For CdMoTeO6 (single layer), the biaxial strain in its plane is sought at which the film height comes to 7.56 Å, within 0.01 Å. Each run is a calculation with LDA in GPAW. The set of settings at which calculations were possible is limited to 0, +0.5, +1 and +1.5 %.

The search begins at +1.5 %, where the value obtained is 7.53 Å.

A value that is too low at an extreme setting leaves only one direction open. Accordingly, +0.5 % was examined next, and it gave 7.59 Å.

Drawing a straight line through the two most recent results suggests about +1.00 %. The run is therefore made at +1 %, the nearest available setting, and yields 7.56 Å.

This value meets the target of 7.56 Å within the tolerance, so no further runs are required.